Among 9 crystals of space group Pmc2_1, one with a band gap of 1.68 eV to within 0.20 eV is sought. Candidates are calculated one after another, using mBJ in VASP 6.6.1. Structural relaxation preceded the calculations and was carried out with PBE.

The table below gives the known mean atomic mass of every candidate.

| candidate | mean atomic mass (u) |
|---|---|
| BaPbS2O8 | 45 |
| MgZn3O4 | 36 |
| Ga2SbAs | 84 |
| GaAlN2 | 31 |
| MgZnS2 | 38 |
| ZnCdSnO4 | 51 |
| SrPbS2O8 | 41 |
| MgZnSnO4 | 39 |
| ZnCdO2 | 52 |

The selection relies on a trend seen in earlier results for crystals of space group Pmc2_1: a higher mean atomic mass mostly accompanies a smaller band gap. For the first candidate, BaPbS2O8, the band gap comes out as 6.19 eV. This is above the target, so a crystal with a higher mean atomic mass is taken next: Ga2SbAs, with a mean atomic mass of 84 u. It gives 0.53 eV. Since the value falls short of the target, the search moves to a lower mean atomic mass and takes ZnCdO2 (52 u). Its result is 1.79 eV. This meets the target within the tolerance, and the crystal sought is thus identified.